**Finding the biaxial strain in the (010) plane that gives Sn2SeS (Pmn2_1) a chosen volume per atom**

The aim here is a volume per atom of 26.7 Å³ for Sn2SeS (Pmn2_1), to within 0.1 Å³, by adjusting the biaxial strain in the (010) plane. Each trial is a calculation with rev-vdW-DF2 in VASP. The calculations can only be carried out at a fixed set of settings, namely -3, -1.5, 0, +1.5 and +3 %.

At +3 %, the starting point, the result is 27.2 Å³.
It is known that stretching a crystal usually gives it more volume. Because the result obtained so far is too high, the next run uses 0 %, and it yields 26.1 Å³.
The last two points, joined by a straight line, suggest about +1.6 %. So the next run is at +1.5 %, the nearest setting, with a result of 26.6 Å³.
The target of 26.7 Å³ has now been reached closely enough, and the search finishes after three runs.